## Matching a required maximum zone-centre phonon frequency without LO shift among crystals that contain zinc

Which of 10 crystals that contain zinc reaches a maximum zone-centre phonon frequency without LO shift of 274.8 cm⁻¹, within 20.0 cm⁻¹? Candidates are calculated one after another with r2SCAN in the unnamed code. The table lists the volume per atom of every candidate, taken from earlier calculations.

```
candidate,volume per atom (Å³)
MgZn3S4 (P-43m),20.3
ZnWO3 (C2/m),11.3
Li2ZnSiS4 (Pmn2_1),19.3
ZnCdO2 (Pmn2_1),13.7
MgZnO2 (Pmc2_1),11.8
Zn4Se3S (P-6m2),22.9
ZnCuAgGeS4 (I-4),20.0
TiZnO3 (R-3),10.3
ZnCd2Se2S (I-4m2),25.6
ZnAlGaSe4 (I-4),24.2
```

The choice is guided by earlier results for crystals that contain zinc: where the volume per atom is larger, the maximum zone-centre phonon frequency without LO shift is mostly lower.

1. The first candidate is ZnCuAgGeS4, with a maximum zone-centre phonon frequency without LO shift of 365.6 cm⁻¹.
2. To bring the value down, Zn4Se3S (volume per atom 22.9 Å³, so larger) is tried: 280.3 cm⁻¹.

The result lies within the tolerance, so the search stops at this crystal.